Goal: among 10 crystals of space group I-4, find one with a density of 3.68 g/cm³, within 0.10 g/cm³. Density is calculated one candidate at a time with PBEsol in the unnamed code. Mean atomic mass is already known for all candidates:

```
candidate    mean atomic mass (u)
Mg2VGaP4                     36.6
CdCuAgSiTe4                 102.8
NaH2N                         9.8
CsSb4F13                     48.2
CsAs4F13                     37.8
ZrHfGe2O8                    45.2
CsP4F13                      28.0
TiSiGe2N4                    34.7
LiGaSiSe4                    60.1
VAlSe4                       65.6
```

Guide for the selection: in earlier results for crystals of space group I-4, mean atomic masses and densities mostly rise together. Run 1, NaH2N: 1.32 g/cm³. Result too low. Next candidate CsSb4F13, mean atomic mass 48.2 u, higher than before. Result 4.70 g/cm³. The last two points, joined by a straight line, reach the target at mean atomic mass ≈ 36.6 u. Next Mg2VGaP4 (36.6 u): 2.79 g/cm³. Linear estimate: mean atomic mass near 42.0 u. ZrHfGe2O8, at 45.2 u, is nearest among those left and gives 7.26 g/cm³. Straight-line estimate for mean atomic mass: 38.3 u. Of the remaining crystals, CsAs4F13 (37.8 u) comes closest. Result 3.68 g/cm³. Match found after five runs: this is the crystal that was sought.